Among 10 crystals of space group R-3m, a crystal with a Young's modulus of 61 GPa, within 10 GPa, is sought. Calculations with PET-OMAD-S in UPET are carried out for one candidate after another.

For each candidate, the mean nearest-neighbour distance had already been calculated. These values are collected in the table below.

```
candidate	mean nearest-neighbour distance (Å)
ZrTiN2	2.1665
V2MoB6	1.9146
NbMo	2.7055
LaOF	2.4633
TaNbSi2	2.5499
CsLaSe2	3.1694
AgSbTe2	2.9676
InAgSe2	2.7869
NbMo2B6	1.9588
Hf3Si3N8	1.8868
```

A trend known from earlier results for crystals of space group R-3m was used: a larger mean nearest-neighbour distance mostly goes with a lower Young's modulus. The search begins with Hf3Si3N8, which gives 364 GPa. Since the value is too high, a candidate with a larger mean nearest-neighbour distance is chosen. InAgSe2 (2.7869 Å) gives 65 GPa. The target 61 GPa is thereby met, so this crystal was taken as the one looked for.